The goal is a density of 4.07 g/cm³ for ScAlO3 (R3c), give or take 0.01 g/cm³. The question is what pressure gets there. We use MACE-MPA-0 calculations in MACE to find out. Runs were possible at a fixed set of settings only. These were 0, 2, 4 and 6 GPa.

A first calculation at 2 GPa gives 4.02 g/cm³. It is known that pressure raises the density. With the value too low, the search turns to 4 GPa. The result there is 4.07 g/cm³. That meets the target of 4.07 g/cm³, so the search is over.